Calculations with PBE in VASP 6.6.1 are used to find the biaxial strain in the (001) plane at which the mean nearest-neighbour distance of ZnS (zinc blende) equals 2.358 Å within 0.002 Å. Runs are restricted to -1.5, 0, +1.5 and +3 %, and the search is confined to these settings.

Starting at +3 %, the result is 2.378 Å.

It is known that stretching a crystal usually moves its atoms apart. Because the current value is too high, the next run used 0 % and obtained 2.358 Å. This is within the tolerance. The search is complete after two runs.